Among 9 crystals that contain sulfur, the aim is to find one with a density of 5.007 g/cm³, within 0.040 g/cm³. The density is calculated with PET-OMat-S+D3(BJ) in UPET, one candidate at a time. The mean atomic mass of each candidate needs no new calculation. It is given in the table below.

```
candidate	structure	mean atomic mass (u)
Sn5Se2S8	P-3m1	67
TiS2	I-42d	37
Zn2BeSeS2	P3m1	47
Zn3Cd2S5	R3m	58
Ga4Se3S	P3m1	68
Hf3Se5S	Cm	107
SnSeS	P-3m1	77
Al2AgAuS4	P222_1	61
Cd4TeSeS2	Cm	90
```

Earlier results for crystals that contain sulfur show that a higher mean atomic mass mostly goes with a higher density. This trend guides the choice of candidates. The calculation begins with TiS2 and yields 2.648 g/cm³. The result is below the target. Moving to a higher mean atomic mass leads to SnSeS, whose mean atomic mass is 77 u. The calculation gives 5.281 g/cm³. Fitting a straight line through the last two results points to a mean atomic mass of about 73 u. Ga4Se3S is the closest candidate left, at 68 u, and gives 4.788 g/cm³. The search ends without a match. The results so far and the rule that guided the search put the mean atomic mass of the wanted crystal between 68 u and 77 u. None of the untried candidates falls in that range. The closest result was that of Ga4Se3S, at 4.788 g/cm³.